The problem is to find the pressure at which the volume per atom of NaScO2 (R-3m) reaches 11.444 Å³, within 0.040 Å³. Calculations with PBEsol in VASP are used to answer it. The admissible settings for a run are 0, 2, 4 and 8 GPa. No other values can be treated.

A first calculation at 8 GPa gives a value of 10.898 Å³. Because pressure lowers the volume per atom, a result that is too low tells us on which side of the current setting to look. The next run uses 4 GPa and yields 11.229 Å³. Drawing a straight line through the two most recent points, we expect the target at roughly 1.4 GPa. The closest setting we can use is 2 GPa. It gives 11.417 Å³. This value is close enough to 11.444 Å³, and the search is complete after three runs.